# Finding the pressure at which TiWO5 (I4mm) has a desired minimum direct gap

Using VASP with r2SCAN, we searched for the pressure that brought the minimum direct gap of TiWO5 (I4mm) to 1.31 eV, within a tolerance of 0.02 eV. Only the settings 0, 4, 8, 12 and 16 GPa were available for the calculations.

We started at 0 GPa and obtained 1.08 eV.

With the first result too low at an end of the available range, all remaining candidates lay on a single side. 4 GPa was tried next and gave 1.15 eV.

A straight line through the last two runs reached the target at about 13.1 GPa. The nearest available setting, 12 GPa, gave 1.32 eV.

The target of 1.31 eV was thus met within the tolerance, and no further runs were made.